We look for a crystal with a mean nearest-neighbour distance of 1.9192 Å, allowing 0.0400 Å. There are 13 candidates, all crystals that contain tin. The calculations use LDA in SIESTA 5.4.2, one candidate at a time.

The table below gives the known mean atomic mass of each candidate.

| candidate | structure | mean atomic mass (u) |
|---|---|---|
| Ag2SnPbS4 | C2/m | 84 |
| SiSn | P-3m1 | 73 |
| Mg4SiSnO8 | P3m1 | 27 |
| ZnSnAs2 | P-4m2 | 83 |
| Mg3SnO | Pm-3m | 42 |
| Sn4TeSe2S | Pmm2 | 99 |
| GeSn | zinc blende | 96 |
| NiPd2Sn | P4/mmm | 98 |
| Si2SnC2 | Cm | 40 |
| HfIn2Cu2SnO8 | Imm2 | 56 |
| Ge2Sn5Pb3 | R3m | 136 |
| GeSnSe3S | Pm | 77 |
| Sn5Bi3 | R3m | 153 |

For crystals that contain tin, those with a higher mean atomic mass mostly have a larger mean nearest-neighbour distance. This guides the choice.

The first candidate is Mg3SnO. Its mean nearest-neighbour distance comes out as 2.3397 Å. Above the target. The next candidate, Mg4SiSnO8, has a lower mean atomic mass of 27 u. It gives 1.8569 Å. A linear estimate from the last two results gives a mean atomic mass of about 29 u. The closest remaining candidate is Si2SnC2 (40 u). Its result is 1.9224 Å. The result for Si2SnC2 is 1.9224 Å. This meets the target of 1.9192 Å. The search took three runs.